The task is to find, among 10 crystals of space group R-3m, one whose effective hole mass is 0.442 mₑ to within 0.040 mₑ. Each candidate is calculated separately with LDA in GPAW.

The band gap of the candidates, from earlier calculations, is as follows.

\begin{tabular}{lr}
\hline
candidate & band gap (eV) \\
\hline
Ca2AsCl & 0.99 \\
Cs2ICl & 3.84 \\
LiYS2 & 1.59 \\
LiHF2 & 8.12 \\
CsBiS2 & 1.17 \\
ScInN2 & 1.81 \\
KLaTe2 & 1.43 \\
CaMgO2 & 4.29 \\
LiAlSe2 & 1.42 \\
Mg2PI & 0.75 \\
\hline
\end{tabular}

Earlier results for crystals of space group R-3m show that those with a larger band gap mostly have a larger effective hole mass. This guides the choice.

The search starts with CaMgO2, which gives 0.890 mₑ.

The result is above the target. We therefore turn to a crystal with a smaller band gap, namely Cs2ICl (3.84 eV), and obtain 1.470 mₑ.

The rule of thumb fails for Cs2ICl, whose result moved away from the target. So the band gap is not the whole story. We continue the search. To bring the value down, we pick a crystal whose band gap is smaller: LiAlSe2, at 1.42 eV. The result is 0.478 mₑ.

No further crystals need to be checked, since this one is within the tolerance of the target.